## Finding the biaxial strain in the (0001) plane that gives VMoSe2S2 (P3m1) its target density

The question for VMoSe2S2 (P3m1) is at which biaxial strain in the (0001) plane its density reaches 5.854 g/cm³, within 0.020 g/cm³. We answer it with PBE+D3(BJ) calculations in VASP 6.6.1. We can run the calculations at -2.4, -1.2, 0, +1.2 and +2.4 % and at no other settings.

Starting point: 0 %, which gives 5.643 g/cm³. So far the result is too low. We know that stretching a crystal usually lowers its density, so that points to −1.2 % as the next setting. It gives 5.750 g/cm³. A linear estimate from the last two points puts the target near −2.4 %, so we run the closest setting, −2.4 %, and get 5.858 g/cm³. That result is within the tolerance, which wraps up the search after three runs.